Identifying a crystal with a chosen electron affinity among films that contain arsenic

Among 15 films that contain arsenic, the aim is an electron affinity of 4.06 eV (tolerance 0.03 eV). Candidates are calculated one by one using PBEsol in SIESTA 5.4.2. These calculations start from structures relaxed with PBE.

For each candidate, the band gap is known from earlier calculations and is listed below.

| candidate | crystal structure | film | band gap (eV) |
|---|---|---|---|
| Ga3SbAsP(11-20) | P3m1 | 6.2 Å | 0.3 |
| Al5AsP3N(100) | – | 8 Å, N at the surface | 1.2 |
| AlIn2Sb2As(11-20) | P3m1 | 6.7 Å | 0.3 |
| In5AsP4(100) | Imm2 | 8.5 Å | 1.2 |
| Ga2In3AsP4(11-20) | R3m | 6.2 Å | 0.6 |
| Al3Ga2As5(11-20) | R3m | 8.1 Å | 1.1 |
| AlGaAsN(11-20) | R3m | 7.1 Å | 0.8 |
| GaInAs2(100) | C2 | 14.8 Å | 0.6 |
| Ga3AlAs4(11-20) | P3m1 | 4.1 Å | 1.9 |
| Ga3InAs4(010) | Cm | 8.3 Å | 1.3 |
| Al2Ga3SbAs4(010) | Imm2 | 4.1 Å | 1.2 |
| Al3B2As3P2(11-20) | R3m | 7.5 Å | 0.8 |
| BeGeAs2(11-20) | R3m | 3.9 Å | 1.0 |
| AlGa2As3(11-20) | P3m1 | 8.1 Å | 1.1 |
| GaInAsP(11-20) | R3m | 8.3 Å | 1.3 |

Prior data on films that contain arsenic link a larger band gap with a smaller electron affinity in most cases. This relation directs the search. The search begins with Ga3SbAsP(11-20). Its calculated electron affinity is 4.62 eV. Since the value lies above the target, we choose BeGeAs2(11-20), a crystal with a larger band gap (1.0 eV). It returns 4.36 eV. From a straight line through the latest two points, the target corresponds to a band gap of about 1.8 eV. We calculate Ga3AlAs4(11-20) (1.9 eV), the closest match, and obtain 3.61 eV. To raise the result, the search moves to a smaller band gap with Ga3InAs4(010) (1.3 eV), which gives 3.78 eV. Too low: the next candidate needs a smaller band gap. Al3Ga2As5(11-20), at 1.1 eV, yields 4.04 eV. After five runs, this crystal is identified as the one sought.